**Finding the strain along [0001] under uniaxial stress that gives Ga3InO6 (R3) a chosen minimum optical phonon frequency**

I tried to determine the strain along [0001] under uniaxial stress at which Ga3InO6 (R3) reaches a minimum optical phonon frequency of 134.2 cm⁻¹, allowing a deviation of 0.4 cm⁻¹. All runs were done with PBE in the unnamed plane-wave code. The settings available to me were -1.2, 0, +1.2 and +2.4 %, and no others.

For a starting point I chose 0 %. This gave 131.6 cm⁻¹. The first result was too low. To see which direction would bring it up, I also calculated at −1.2 % and got 134.0 cm⁻¹. That is close enough to the target of 134.2 cm⁻¹, and the search ended after two runs.